The question was at which biaxial strain in its plane the electron affinity of PbI2 (single layer) comes to 4.08 eV, within 0.02 eV. We answered it with PBE calculations in GPAW 26.7.0. The calculations are limited to -1, 0, +1 and +2 %.

The initial run at +2 % resulted in 4.11 eV. Starting at the limit of the range, the first run gave too high a value. The remaining settings all lie on one side of it. Of these, +1 % comes next. Its run gives 4.03 eV. The search ends without a suitable setting. The neighbouring settings +1 % and +2 % bracket the target of 4.08 eV. Both results lie outside the tolerance. The nearer result is 4.11 eV, obtained at +2 %. Linear interpolation places the target at about +1.6 %.